Which of 11 films with (111) faces has a work function of 5.194 eV, within 0.090 eV? The work function is calculated with r2SCAN in VASP, one candidate at a time.

The table lists the mean nearest-neighbour distance of each candidate, as obtained in earlier calculations.

| candidate | crystal structure | film | mean nearest-neighbour distance (Å) |
|---|---|---|---|
| YSn3(111) | Cu3Au type | 10.7 Å | 3.1490 |
| Ru(111) | fcc | 4.4 Å | 2.5036 |
| Ba(111) | fcc | 10.7 Å | 4.4717 |
| Pd(111) | fcc | 4.5 Å | 2.7676 |
| Th3Na(111) | Cu3Au type | 11.4 Å | 3.4161 |
| AgAu3(111) | Cu3Au type | 7.0 Å | 2.9033 |
| Sn(111) | fcc | 8.2 Å | 3.1484 |
| IrSi2(111) | fluorite | 9.8 Å | 2.4257 |
| Al(111) | fcc | 9.3 Å | 2.8094 |
| Pd3Sn(111) | Cu3Au type | 11.5 Å | 2.8037 |
| SrCa3(111) | Cu3Au type | 6.4 Å | 3.8594 |

Among films with (111) faces, those with a larger mean nearest-neighbour distance have mostly had a smaller work function in earlier results, and the choice of candidates follows this. Al(111) comes first and gives 4.060 eV. To bring the value up, IrSi2(111) with a smaller mean nearest-neighbour distance (2.4257 Å) is calculated next: 5.221 eV. The value falls inside the tolerance, so the search stops with this crystal.